**Matching a chosen work function within films with (110) faces that contain platinum**

Of 14 films with (110) faces that contain platinum, one is sought whose work function is 4.871 eV, within 0.050 eV. Runs use PBE in the unnamed code, one candidate after another. Earlier calculations give the mean nearest-neighbour distance of each candidate, as listed below.

| candidate | crystal structure | film | mean nearest-neighbour distance (Å) |
|---|---|---|---|
| Co2PdPt(110) | Pmmm | 6.5 Å | 2.5866 |
| Hf4MnCuPt2(110) | – | 9 Å, Mn at the surface | 2.6668 |
| ZnAgPt2(110) | P4/mmm | 8.1 Å | 2.6638 |
| Pd4Pt2Si2Ge(110) | Amm2 | 6.9 Å | 2.3923 |
| BaSrPt2Sb6(110) | Amm2 | 8.0 Å | 2.8126 |
| HfPtBi(110) | I4mm | 12.1 Å | 2.8275 |
| Hf2CuPt(110) | P4/mmm | 9.4 Å | 2.7361 |
| PtW3Si3Ge2(110) | – | 14 Å, Pt at the surface | 2.6149 |
| YPtSb(110) | half-Heusler | 9.2 Å | 2.7708 |
| CoPt(110) | P4/mmm | 9.5 Å | 2.6079 |
| Al5NiPt2Ru2(110) | P4mm | 6.5 Å | 2.5357 |
| CuAuPtRu(110) | Pmm2 | 4.5 Å | 2.5968 |
| Al3CoNiPt(110) | C2/m | 9.7 Å | 2.4429 |
| Li2PtSb(110) | F-43m | 18.0 Å | 2.6693 |

Earlier results suggest a rule for films with (110) faces that contain platinum. Those with a larger mean nearest-neighbour distance mostly show a smaller work function, and the next candidate is picked accordingly.

The search starts with BaSrPt2Sb6(110), whose work function comes out at 3.682 eV.

Since the value is too low, Co2PdPt(110) is chosen for its smaller mean nearest-neighbour distance of 2.5866 Å. Its result is 5.051 eV.

A straight line through the two latest results meets the target at a mean nearest-neighbour distance of about 2.6163 Å. PtW3Si3Ge2(110) (2.6149 Å) is the nearest still untried, and it gives 4.974 eV.

On a linear estimate the target needs a mean nearest-neighbour distance of about 2.6528 Å. Among the remaining candidates, ZnAgPt2(110) is closest at 2.6638 Å. Its result is 4.845 eV.

That result meets the target of 4.871 eV, and the search stops after four runs.